## TiTa4NbC6 (Cm): finding the strain along [010] under uniaxial stress that gives the wanted density

This search looks for the strain along [010] under uniaxial stress giving TiTa4NbC6 (Cm) a density of 12.160 g/cm³, with a tolerance of 0.010 g/cm³. Each run is a PET-OMAD-S calculation in UPET 0.3.1. For reference, the available settings are -4.5, -3, -1.5 and 0 %, and no others.

A first calculation at 0 % comes out at 12.007 g/cm³. Because stretching a crystal usually lowers its density, and the current value is too low, -3 % is the setting to try next. It gives 12.166 g/cm³. This meets the target of 12.160 g/cm³ to within the tolerance, and the search ends. If one interpolates between the runs, the setting for exactly 12.160 g/cm³ comes out near -2.89 %.